The aim is to find the strain along [001] under uniaxial stress at which GaP (zinc blende) has an isotopically pure lattice thermal conductivity at 300 K of 91 W/(m K), within 1 W/(m K). The runs use PET-MAD-S 1.6 in UPET. Calculations are available only at 0, +1.2, +2.4 and +3.6 %.

A first calculation at 0 % yields 103 W/(m K). A result that is too high at an extreme setting leaves settings on one side only. The search therefore continued with +1.2 %. This run gave 100 W/(m K).

The last step went the right way but not far enough. The next run is at +2.4 %, further on. It gives 96 W/(m K). By a linear estimate, the target lies at about +3.9 %. The run is made at +3.6 %, the nearest possible setting. It yields 91 W/(m K). This is close enough to the target. The search took four runs in all.

All runs are given in the following table. They appear in the order in which they were made.

| strain (%) | lattice thermal conductivity at 300 K, single isotopes (W/(m K)) |
|---|---|
| 0 | 103 |
| 1.2 | 100 |
| 2.4 | 96 |
| 3.6 | 91 |